## Selecting among films with (11-20) faces by surface energy

The aim was to identify which of 12 films with (11-20) faces had a surface energy of 1.92 J/m² within 0.08 J/m². Candidates were calculated one after the other with MACE-MPA-0 in MACE. Earlier calculations had provided the mean nearest-neighbour distance for every candidate, as summarised in the following table.

```
candidate	crystal structure	film	mean nearest-neighbour distance (Å)
NbN(11-20)	WC type	5.9 Å	2.12
CoAgO2(11-20)	P6_3/mmc	7.2 Å	1.94
AlBSb2(11-20)	R3m	6.1 Å	2.27
Si3SnC4(11-20)	P3m1	4.8 Å	1.86
K4ZnAsP(11-20)	R3m	8.5 Å	2.82
AlCu(11-20)	R-3m	8.2 Å	2.56
ZnHg4S5(11-20)	R3m	8.3 Å	2.47
Na4HgP2(11-20)	R-3m	7.5 Å	2.65
NiPd(11-20)	WC type	5.3 Å	2.46
Y2O3(11-20)	P-3m1	11.0 Å	2.22
TeO3(11-20)	R-3c	12.6 Å	1.92
TaN(11-20)	WC type	7.3 Å	2.13
```

Among films with (11-20) faces, a larger mean nearest-neighbour distance had mostly gone with a lower surface energy in earlier results, and this was used to select the next candidate. First, 0.27 J/m² was obtained for AlBSb2(11-20). The value lay below the target, and the search moved to a smaller mean nearest-neighbour distance. The candidate Si3SnC4(11-20), with a mean nearest-neighbour distance of 1.86 Å, gave 1.89 J/m². The result met the target of 1.92 J/m² within the tolerance, and this crystal was taken as the one sought.